The question is which of these 11 crystals of space group Imma has a refractive index of 2.131, within 0.010. The refractive index is calculated with PBEsol in VASP, one candidate at a time.

Earlier calculations already provide the minimum direct gap of all candidates:

| candidate | minimum direct gap (eV) |
|---|---|
| YAlO3 | 4.3 |
| LuAlO3 | 4.5 |
| SrSnO3 | 1.9 |
| InGaZnO4 | 1.6 |
| MgAlGaO4 | 3.9 |
| SrZrO3 | 3.7 |
| SiO2 | 5.5 |
| LaAlO3 | 3.8 |
| ZnAlGaO4 | 3.2 |
| SrTiO3 | 1.9 |
| MgGaInO4 | 2.2 |

Among crystals of space group Imma, a larger minimum direct gap has mostly gone with a lower refractive index in earlier results, so the next candidate is chosen accordingly.

1. Starting with MgAlGaO4, the calculated refractive index is 1.840.
2. To bring the value up, the next candidate has a smaller minimum direct gap: SrSnO3 (1.9 eV). The result is 2.104.
3. A linear estimate from the last two points places the target near a minimum direct gap of 1.7 eV. The nearest candidate left is InGaZnO4 (1.6 eV), which gives 2.126.

That matches the target within the tolerance, so the search stops with this crystal.